Goal: an effective hole mass of 0.55 mₑ, within 0.01 mₑ, among 9 crystals of space group Pm. The effective hole mass comes from LAK calculations in VASP 6.6.1, one candidate at a time. Before these calculations, all structures were relaxed with r2SCAN. For each candidate, the table below lists the band gap from earlier calculations.

| candidate | band gap (eV) |
|---|---|
| Si5Sn3 | 0.8 |
| Al2In2SbAs2P | 0.9 |
| Cd4Te2SeS | 0.8 |
| Mg3Zn5S8 | 3.6 |
| Al3In2B3N8 | 2.7 |
| Al7GaP8 | 2.5 |
| Mg3Zn5Se8 | 2.8 |
| MgZn3S4 | 3.4 |
| Mg3Zn5Te8 | 2.3 |

Earlier results for crystals of space group Pm show that those with a larger band gap mostly have a larger effective hole mass. This guides the choice of the next candidate.

1. Mg3Zn5Te8 is calculated first and gives 0.38 mₑ.
2. Below target. The next choice is MgZn3S4, with a larger band gap of 3.4 eV, giving 0.55 mₑ.

So this is the crystal that fits the target of 0.55 mₑ. The search ends after two runs.